At which pressure does the density of SiAsCl (Ima2) come to 2.960 g/cm³, within 0.020 g/cm³? We answer this with calculations using PBE+D3(BJ) in CP2K. Runs are possible only at 0, 0.5, 1 and 1.5 GPa, and the search therefore stays within this set.

The first run, at 0 GPa, gives 2.898 g/cm³.

The current value is too low. Since pressure raises the density, the search moves to 1 GPa, which gives 3.107 g/cm³.

A straight line through the two latest runs points to about 0.30 GPa. The closest available setting, 0.5 GPa, returns 3.008 g/cm³.

The target of 2.960 g/cm³ lies between the results for the neighbouring settings 0 GPa and 0.5 GPa, but neither result falls within the tolerance. The closest is 0.5 GPa with 3.008 g/cm³. A straight line between the two results reaches the target at about 0.28 GPa.